The aim of this part of the work was to locate the biaxial strain in the (0001) plane for which the band gap of WTeSe (P-6m2) equals 1.738 eV within a tolerance of 0.020 eV. The calculations were carried out with PBE0@PBE in GPAW. The geometries underlying these results were relaxed with PBE+D3(BJ) in a preceding step. Since runs are possible only at 0, +1, +2 and +3 %, the answer is restricted to these values.

The first calculation, at 0 %, gives 1.814 eV. With the first run at the edge of the range giving too high a value, the search could continue in one direction only, and the run at +1 % then gave 1.746 eV. This value lies within the tolerance, so the search was complete after two runs.